The aim is to set the biaxial strain in the (11-20) plane so that Li (hcp) reaches a Fermi velocity of 7.914 ×10⁵ m/s, to within 0.004 ×10⁵ m/s. Calculations with PBEsol in GPAW are used for this. Bear in mind that the runs are limited to 0, +1.2, +2.4 and +3.6 %.

Run one, at 0 %, returns 7.872 ×10⁵ m/s.

The first setting was the outermost one available. Its value was too low. So the remaining choices all lie on one side. We try +1.2 % next and obtain 7.881 ×10⁵ m/s.

The change was in the right direction but too small. At +3.6 %, further along, we get 7.961 ×10⁵ m/s.

From the last two runs, a linear estimate gives roughly +2.2 %. The closest setting we can use is +2.4 %. There the value is 7.912 ×10⁵ m/s.

This is within the tolerance, so the search ends.